Which biaxial strain in the (001) plane gives Ga3Sb2As (I-4m2) a volume per atom of 26.78 Å³, to within 0.08 Å³? PET-OMat-S+D3(BJ) runs in UPET settle this. Runs are possible only at the following settings: -3, -1.5, 0, +1.5 and +3 %.

First run: -3 %, giving 25.94 Å³. The result so far is too low. As stretching a crystal usually gives it more volume, the search moves to -1.5 %, which yields 26.37 Å³. A linear estimate from the last two runs gives about -0.1 %. The next run uses the nearest setting, 0 %, and gives 26.79 Å³. The result is close enough to 26.78 Å³, and the search is complete after three runs.